This part looks for a crystal among 15 crystals of two elements whose longitudinal speed of sound is 5.8 km/s, with a tolerance of 0.2 km/s. Candidates are calculated one after the other with AM05, using VASP 6.6.1. The mean atomic mass of each candidate is already known and is listed in the table below.

| candidate | mean atomic mass (u) |
|---|---|
| Au3Pd (Cu3Au type) | 174.3 |
| WO3 (ReO3 type) | 58.0 |
| HfOs (CsCl type) | 184.4 |
| ZrN (rock salt) | 52.6 |
| NiAu3 (Cu3Au type) | 162.4 |
| ScPt3 (Cu3Au type) | 157.5 |
| ZrRu (CsCl type) | 96.1 |
| CaB6 (Pm-3m) | 15.0 |
| ZnO (zinc blende) | 40.7 |
| GaN (wurtzite) | 41.9 |
| MgS (rock salt) | 28.2 |
| HgTe (zinc blende) | 164.1 |
| Y2Se3 (P-3m1) | 82.9 |
| ZrC (rock salt) | 51.6 |
| Mg2Sn (antifluorite) | 55.8 |

Earlier results for crystals of two elements show that those with a higher mean atomic mass mostly have a lower value of the longitudinal speed of sound. This was used to guide the choice of candidates.

For the first candidate, Au3Pd, the calculated longitudinal speed of sound is 3.6 km/s.

The result lies below the target, so ZrRu is tried next, as its mean atomic mass is lower (96.1 u). It gives 5.8 km/s.

This result is close enough to the target of 5.8 km/s, so the search ends with this crystal after two runs.